**Choice of a crystal with a prescribed density from crystals of space group P4/mmm**

Which of 9 crystals of space group P4/mmm comes to a density of 6.6 g/cm³, within 0.1 g/cm³? Calculations with HSE06 in VASP 6.6.1, made one candidate at a time, answer this.

The following table gives the known mean atomic mass for every candidate.

```
candidate  mean atomic mass (u)
Sr2TaAlO6                 47.92
HgCdTe2                  142.05
RbMg4As2P                 45.44
YMgNO                     35.80
Sr2LiAuO4                 55.39
Ba2ZrTiO6                 50.97
TaCo2Ru                   99.97
LaYAl2O6                  37.78
MgZnO2                    30.42
```

For crystals of space group P4/mmm, earlier results indicate that the density is mostly higher where the mean atomic mass is higher. I chose the candidates accordingly. I began with LaYAl2O6, which gave 6.1 g/cm³. This is too low, so I turned to a crystal with a higher mean atomic mass: Sr2TaAlO6, whose mean atomic mass is 47.92 u. It gave 6.7 g/cm³. Its value matches the target of 6.6 g/cm³ within the tolerance, so this is the crystal I was looking for.